### Which of the antimony-doped crystals has the wanted substitution energy

To find which of 13 antimony-doped crystals had a substitution energy of 3.57 eV (tolerance 0.10 eV), I calculated the substitution energy candidate by candidate using VASP with PBEsol. Earlier calculations had given the distance to the site's neighbours for every candidate, listed below.

```
candidate   crystal structure                      defect  mean distance to neighbours (Å)
Be3CdSe3S                 R3m  Sb-doped, cell of 32 atoms                             2.42
GeSnTeSe                  R3m  Sb-doped, cell of 28 atoms                             2.79
SiGeO4                   Cmmm  Sb-doped, cell of 24 atoms                             2.04
Al4Ga2As5P                 Cm  Sb-doped, cell of 36 atoms                             2.59
Te2S                       C2  Sb-doped, cell of 24 atoms                             2.55
Si3Ge5Sn3C               P3m1  Sb-doped, cell of 36 atoms                             2.67
SrSi2               CdI2 type  Sb-doped, cell of 27 atoms                             2.65
MgCdSn2P4                 I-4  Sb-doped, cell of 32 atoms                             2.70
GeSn3O8                  Immm  Sb-doped, cell of 24 atoms                             2.05
NiO                      R-3m  Sb-doped, cell of 28 atoms                             2.26
NiSi2                fluorite  Sb-doped, cell of 24 atoms                             2.46
Si3GeSnC3                P3m1  Sb-doped, cell of 32 atoms                             2.70
Be3CdSeS3                P3m1  Sb-doped, cell of 32 atoms                             2.36
```

Earlier results for antimony-doped crystals showed that those with a larger distance to the site's neighbours mostly had a lower substitution energy, so I used that to guide the choice.

1. The first candidate was Sb-doped GeSnTeSe, and its substitution energy came out as 0.78 eV.
2. That was too low, so I took a crystal with a smaller distance to the site's neighbours next: Sb-doped NiO, with a distance to the site's neighbours of 2.26 Å. It gave 1.31 eV.
3. Since the value was too low, I went for Sb-doped SiGeO4, with a smaller distance to the site's neighbours of 2.04 Å. It came out at 3.53 eV.

With this crystal inside the tolerance, the search was complete after three runs.